Search among crystals of space group P3m1 for a crystal with a given effective electron mass

Candidates from 8 crystals of space group P3m1 are calculated one by one with RPBE in SIESTA until one has an effective electron mass of 0.419 mₑ within 0.010 mₑ. Before the calculations, each structure was relaxed with PBE. The table lists the minimum direct gap of each candidate from previous calculations.

| candidate | minimum direct gap (eV) |
|---|---|
| Al2Ga4As3P3 | 1.0 |
| Al3InN4 | 1.5 |
| Al2GaIn3N6 | 0.5 |
| ZnSiN2 | 0.7 |
| Al3Ga2BN6 | 3.0 |
| BeCdHgTe3 | 0.7 |
| Sc2Al3BN6 | 2.3 |
| Mg2Cd2HgSe5 | 0.6 |

The choice uses the trend found earlier for crystals of space group P3m1: a larger minimum direct gap mostly comes with a larger effective electron mass.

The search begins with Al2GaIn3N6, with an effective electron mass of 0.112 mₑ. Since the result is too low, we turn to a larger minimum direct gap and take Sc2Al3BN6 (2.3 eV). It gives 0.694 mₑ. Linearly, the last two results point to a minimum direct gap of about 1.4 eV. Among the remaining candidates, Al3InN4 (1.5 eV) is closest. It gives 0.282 mₑ. After three runs, the search (target: 0.419 mₑ) ended without a match. The results and the guiding rule point to a minimum direct gap between 1.5 eV and 2.3 eV, yet no remaining candidate lies in that interval. The closest result was 0.282 mₑ, for Al3InN4.